The pressure is sought at which the lattice parameter a of MgGeAs2 (I-42d) comes to 5.8773 Å, within 0.0050 Å. The lattice parameter a is calculated with PET-OMat-S+D3(BJ) in UPET. Restriction: the setting is limited to 0, 1.5, 3 and 4.5 GPa.

First run, at 0 GPa: 5.9526 Å. It is known that pressure usually shortens the lattice parameters. With the value too high, the search moves to 3 GPa, which gives 5.8772 Å. That meets the target of 5.8773 Å within the tolerance, so no further run is needed.